### Which of the crystals that contain silicon comes closest to the wanted band gap

The search concerns 13 crystals that contain silicon. The aim is to find one with a band gap of 8.822 eV ± 0.300 eV, calculating the candidates one at a time with mBJ in VASP. The structures used here are those obtained by relaxation with PBEsol. Known values of mean atomic mass for the candidates are listed below.

```
candidate,mean atomic mass (u)
ZrSiO4 (Pmmm),30.6
Si2GeN4 (Imma),26.4
Cd4SiGeO8 (P3m1),48.5
MgZnSiO4 (Imma),26.0
SiO2 (P4_32_12),20.0
SiGe3 (Cm),61.5
Si2SnCO8 (Immm),26.2
Mg2SiS4 (spinel),29.3
Si5Sn (Imm2),43.2
Si2SnC3 (I-4m2),35.2
TiSiSn2O8 (I-4m2),36.8
ZnGa6SiN8 (P-42m),39.0
Si2CO6 (C2),18.2
```

In earlier results for crystals that contain silicon, the mean atomic mass and the band gap mostly move in opposite directions: a higher mean atomic mass comes with a smaller band gap. The search uses this.

The first candidate is Si5Sn. Its band gap comes out as 0.884 eV. The result falls short of the target. The next candidate should have a lower mean atomic mass, and SiO2, at 20.0 u, is chosen. It yields 8.704 eV. This is the crystal sought. The search ends after two runs.